Question: which of 12 crystals of space group C2 has a minimum direct gap of 0.63 eV, within 0.10 eV? Minimum direct gap was calculated one candidate at a time with HSE06 in VASP 6.6.1. All calculations use structures relaxed previously with r2SCAN.

Candidates with their known mean atomic mass:

| candidate | mean atomic mass (u) |
|---|---|
| Sc2In2P3F3 | 46.95 |
| Ga2In4Sb3As3 | 99.06 |
| In2CuAgTe2Se2 | 101.77 |
| ScIn3Bi2N6 | 74.28 |
| AuSnAs | 130.20 |
| Cu5Ag3O4 | 58.78 |
| Sc2In2As3F3 | 60.13 |
| Sc3Al2InN6 | 32.31 |
| Al2In4B2Sb3As5 | 79.67 |
| Sc2In2N3F3 | 41.86 |
| Zn4Hg2Te4SeS | 107.01 |
| Al2Au2SeS3 | 77.88 |

The choice is guided by earlier results for crystals of space group C2, where a higher mean atomic mass mostly came with a smaller minimum direct gap.

The first run, for ScIn3Bi2N6, gives 1.16 eV. Above target, so the next candidate has a higher mean atomic mass: Ga2In4Sb3As3 at 99.06 u. It gives 0.37 eV. Too low. Moving to a lower mean atomic mass, I ran Al2In4B2Sb3As5 (mean atomic mass 79.67 u) and got 0.56 eV. This crystal meets the target within the tolerance. Total: three runs.